How the biaxial strain in its plane can be chosen to give GaSe (single layer) a set minimum direct gap

The question for GaSe (single layer) is this: at which biaxial strain in its plane does its minimum direct gap come to 2.91 eV, within 0.05 eV? Calculations with HSE06 in VASP will tell us. The starting point for these calculations was a set of structures already relaxed with PBEsol. Here the choice is limited: a run can be performed at 0, +1, +2 and +4 %, and at no other setting.

The search opens with a run at 0 %, which gives 3.17 eV. A value that is too high at an end of the range tells us which way to go, since settings exist on one side only. The next step is +1 %, and this run gives 2.91 eV. The result therefore lies close enough to the target of 2.91 eV, and we stop after two runs.